At which share of Te replaced by S does the lattice parameter a of TiTe2 (R3m) come to 6.10 Å, to within 0.04 Å? This is answered here by r2SCAN+D3(BJ) calculations using the unnamed code. The available settings are restricted to 0, 33.3, 50, 83.3 and 100 %.

Starting at 0 %, the calculation yields 6.50 Å. At the outermost setting used in the first run, the value came out too high, which leaves only the settings on one side. Of these, 33.3 % is taken next and gives 6.22 Å. A straight line through the last two runs reaches the target at about 48 %. The nearest available setting, 50 %, gives 6.08 Å. The run at 50 % gives 6.08 Å, which satisfies the target. In all, three runs were required.